The search covers 12 sheets that contain sulfur. The goal is an interlayer binding energy within 0.0040 J/m² of 0.1552 J/m², computed with LDA in GPAW 26.7.0 for one candidate after another.

Each candidate's layer spacing is already available from earlier calculations, as shown here.

| candidate | form | layer spacing (Å) |
|---|---|---|
| GeSeS | turned 180°, S over S | 5.7685 |
| ZrS2 | parallel, S over a deeper S | 5.6484 |
| WS2 | parallel, S over a hollow | 6.0590 |
| WSeS | turned 180°, S over W | 6.2321 |
| NbS2 | turned 180°, S over S | 6.3427 |
| Ga2SeS | turned 180°, S over Ga | 7.7654 |
| TaS2 | turned 180°, S over Ta | 5.9833 |
| HfTeS | parallel, Te over S | 6.8545 |
| In2SeS | parallel, S over a hollow | 8.0314 |
| SnS2 | turned 180°, S over S | 6.5953 |
| WTeS | turned 180°, S over a hollow | 6.6441 |
| HfSeS | parallel, Se over S | 6.4512 |

Earlier calculations on sheets that contain sulfur show layer spacings and interlayer binding energies mostly moving in opposite directions: a larger layer spacing tends to come with a lower interlayer binding energy. The search relies on this. The first candidate is GeSeS, with an interlayer binding energy of 0.2030 J/m². To bring the value down, the next choice has a larger layer spacing: HfSeS, with 6.4512 Å, giving 0.1003 J/m². A straight line through the last two results puts the target at a layer spacing of about 6.0863 Å. Of the remaining candidates, WS2 comes nearest (6.0590 Å) and gives 0.1940 J/m². Drawing a straight line through the last two points gives a layer spacing of about 6.2214 Å for the target. WSeS, with 6.2321 Å, is the nearest remaining candidate and gives 0.2121 J/m². The rule of thumb fails for WSeS, whose result is further from the target. Since the layer spacing does not tell the whole story, the search continues. To bring the value down, the next choice has a larger layer spacing: NbS2, with 6.3427 Å, giving 0.1528 J/m². The result meets the target, so this crystal ends the search.